To establish the share of Cl replaced by I that gives NaCl (rock salt) a Poisson's ratio of 0.252, within 0.001, a series of PBE calculations is run in VASP 6.6.1. Calculations are available only at 0, 25, 75 and 100 %.

At 25 %, the starting point, the calculation gives 0.261. The value is higher than the target. To establish which way to proceed, a second calculation is performed at 0 %, which yields 0.252. The value is thus close enough to the target of 0.252, and the search concludes.